This search goes through 12 crystals of two elements to find an effective hole mass of 0.42 mₑ, within 0.02 mₑ. We calculate the effective hole mass with SCAN in VASP 6.6.1 for one crystal at a time.

Earlier calculations provide the following values of the minimum direct gap for the candidates.

```
candidate           minimum direct gap (eV)
Si13Sn (R3)                           1.658
CaSe (rock salt)                      3.468
GaN (zinc blende)                     2.033
MgS (wurtzite)                        4.185
Si5Sn (I-4m2)                         0.493
AlSb (zinc blende)                    1.835
PbSe (rock salt)                      0.566
ZnS (wurtzite)                        2.780
Si3P4 (P-43m)                         0.789
BAs (zinc blende)                     3.572
HfO2 (Pca2_1)                         5.136
PbTe (rock salt)                      0.922
```

Among crystals of two elements, a larger minimum direct gap mostly goes with a larger effective hole mass, as earlier results show. The search uses this to choose its candidates.

1. The first candidate, MgS, gives 0.71 mₑ.
2. The result lies above the target. We therefore turn to CaSe, whose minimum direct gap of 3.468 eV is smaller, and obtain 0.43 mₑ.

This crystal is therefore the one the search looks for.